# Which biaxial strain in the (110) plane gives MgZnO2 (P4/mmm) the wanted volume per atom

The question was at which biaxial strain in the (110) plane the volume per atom of MgZnO2 (P4/mmm) reached 9.874 Å³, within 0.010 Å³. We answered it with WC calculations in Quantum ESPRESSO. Runs were possible only at 0, +0.8, +1.6 and +2.4 %.

First we tried 0 %. That gave 9.608 Å³. The current value was too low. The next step followed from the fact that stretching a crystal usually gives it more volume. We chose +1.6 %. It gave 9.782 Å³. A linear estimate put the target at about +2.45 %. The next run used +2.4 %, the nearest setting. Result: 9.873 Å³. This was within the tolerance. The search stopped.